## Locating a wanted volume per atom among crystals of space group Pm that contain tin

Among 8 crystals of space group Pm that contain tin, the search is for a crystal with a volume per atom of 15.8 Å³, within 0.4 Å³, and the candidates are taken one by one and calculated with LDA using SIESTA 5.4.2. For all candidates the mean atomic mass is known in advance, as the following table shows.

| candidate | mean atomic mass (u) |
|---|---|
| Cu3Ag3Sn2 | 94.0 |
| K8SiSn3O12 | 37.0 |
| TaSn3Te3Se5 | 109.6 |
| Si3Ge2SnN8 | 32.9 |
| W2Sn2Se7S | 99.2 |
| Sn2Pb2Se3S | 115.1 |
| HfSnTe2Se2 | 118.4 |
| GeSnSeS3 | 61.1 |

Earlier results for crystals of space group Pm that contain tin show that those with a higher mean atomic mass mostly have a larger volume per atom, and this trend guides the choice of candidates.

The search begins with Sn2Pb2Se3S, whose volume per atom comes out as 26.2 Å³.

The result is too high, so a candidate with a lower mean atomic mass is needed, and GeSnSeS3, at 61.1 u, gives 21.2 Å³.

The result lies above the target, so the next candidate should have a lower mean atomic mass. This is Si3Ge2SnN8, whose mean atomic mass is 32.9 u, and it yields 11.8 Å³.

The last two results, joined by a straight line, point to a mean atomic mass of about 44.9 u. The search therefore continues with K8SiSn3O12, whose mean atomic mass of 37.0 u is the closest among those left, and obtains 15.7 Å³.

It follows that this is the crystal being looked for, found after four runs.